Among 15 crystals of space group R-3m, one with a minimum direct gap of 4.43 eV within 0.30 eV is the goal. We compute the minimum direct gap candidate by candidate with G0W0@PBE in VASP. All calculations start from structures that PBE had already relaxed.

For every candidate, the mean atomic mass is available beforehand and appears in the table below.

| candidate | mean atomic mass (u) |
|---|---|
| BaMgC2O6 | 28.17 |
| NaHF2 | 15.50 |
| YGaN2 | 46.66 |
| KYS2 | 48.03 |
| CaCN2 | 20.03 |
| InAgO2 | 63.67 |
| MgGeN2 | 31.24 |
| LiBiO2 | 61.98 |
| CaMgS2 | 32.13 |
| SrMgS2 | 44.01 |
| BaMgS2 | 56.44 |
| InAlN2 | 42.45 |
| RbNaF2 | 36.61 |
| ZnSiN2 | 30.37 |
| Sr2TeO | 79.71 |

Among crystals of space group R-3m, a higher mean atomic mass mostly goes with a smaller minimum direct gap, as earlier results show. The search uses this to pick candidates. The first candidate is InAgO2, and its minimum direct gap is 1.97 eV. Too low, so we pick a crystal with a lower mean atomic mass. The choice is YGaN2, at 46.66 u, which gives 2.45 eV. That is too low, so the next candidate has a lower mean atomic mass: CaMgS2, at 32.13 u. It gives 4.92 eV. A linear estimate calls for a mean atomic mass of about 35.01 u. The nearest candidate still untried is RbNaF2, at 36.61 u, and its result is 9.11 eV. The result for RbNaF2 runs against the rule of thumb and moves away from the target. Since the mean atomic mass is not the whole story, the search carries on. To bring the result down, the next candidate is SrMgS2, whose mean atomic mass of 44.01 u is higher. It gives 4.33 eV. With this result, the search has found the crystal it looks for.